For AlGa2As3 (P-4m2), which biaxial strain in the (110) plane gives a band gap of 2.519 eV? A result within 0.040 eV counts. We find out with r2SCAN0 in VASP 6.6.1. We did not relax the structures with the same method. That step was done with PBEsol. Keep the available settings in mind. They are 0, +1.5, +3 and +4.5 %, and nothing in between.

The first try is at 0 %, and it gives 2.599 eV. The first run sat at one end of the settings, and the value was too high. There is nowhere to go but the other way. So the next run uses +1.5 %, which gives 2.391 eV. Here the search ends without a match. Between the neighbouring settings 0 % and +1.5 %, the results bracket 2.519 eV. Neither is close enough. The closer one is 0 %, at 2.599 eV. A straight-line estimate puts the target at roughly +0.6 %.